Runs with PBE in VASP 6.6.1 search for the pressure that brings the lattice parameter b of MnFe6Pt (Cmmm) to 11.5839 Å, within 0.0060 Å. Runs are possible only at 0, 1.5, 3 and 4.5 GPa.

Starting at 0 GPa yields 11.5952 Å. Because pressure usually shortens the lattice parameters, a value that is too high calls for a move toward 3 GPa. There the result is 11.5345 Å.

The target lies between the results at 0 GPa and 3 GPa. So 1.5 GPa, between them, comes next. It gives 11.5660 Å. Between 0 GPa and 1.5 GPa, two neighbouring settings, the result passes 11.5839 Å. Neither is close enough. 0 GPa is nearest, with 11.5952 Å. By a straight line, the target would be reached at about 0.6 GPa.